The biaxial strain in the (0001) plane at which the volume per atom of ScGaN2 (P3m1) comes to 12.873 Å³, within 0.020 Å³, is sought. Calculations were performed with PBEsol in Quantum ESPRESSO 7.5. No settings other than -3, -1.5, 0, +1.5 and +3 % were considered in the calculations.

A first run is made at +3 %. It gives 12.915 Å³. The next run used +1.5 %, which gave 12.870 Å³. This setting was chosen on the side indicated by physics, since stretching a crystal usually gives it more volume and the preceding value was too high. The deviation from the target is within the tolerance. The search was therefore closed. From an interpolation between the runs, exactly 12.873 Å³ is expected at about +1.60 %.